The aim here is to find, among 10 crystals of space group I4/mmm, one with a Debye temperature of 387.16 K to within 10.00 K. Each candidate is calculated in turn using SevenNet-0 in SevenNet 0.13.0. The candidates and their known mean atomic mass are as follows.

| candidate | mean atomic mass (u) |
|---|---|
| In2CdAg5 | 110 |
| Hf2N2O | 80 |
| Cs2Sn2BrCl5 | 76 |
| SrCaCr2O4 | 37 |
| Ba3V2O7 | 52 |
| Ba3Zr2O7 | 59 |
| Zr4TiC2N3 | 48 |
| Na5Br4F | 45 |
| WGe2 | 110 |
| Ce2AsO2 | 77 |

Earlier work on crystals of space group I4/mmm suggests a helpful rule for them: where the mean atomic mass is higher, the Debye temperature is mostly lower. This guides the choice.

The first candidate is Zr4TiC2N3, with a Debye temperature of 623.53 K. That is too high, so we turn to a crystal with a higher mean atomic mass: Hf2N2O, whose mean atomic mass is 80 u. It gives 241.39 K. The last two results, joined by a straight line, suggest a mean atomic mass of about 68 u. The closest remaining match is Cs2Sn2BrCl5, with 76 u, giving 140.84 K. Against the rule of thumb, the result for Cs2Sn2BrCl5 moved away from the target, so the mean atomic mass is clearly not all that counts. The search continues. With the result below the target, we try Ba3V2O7, whose mean atomic mass of 52 u is lower. Its result is 380.22 K. This is the crystal we were looking for, so the search stops here.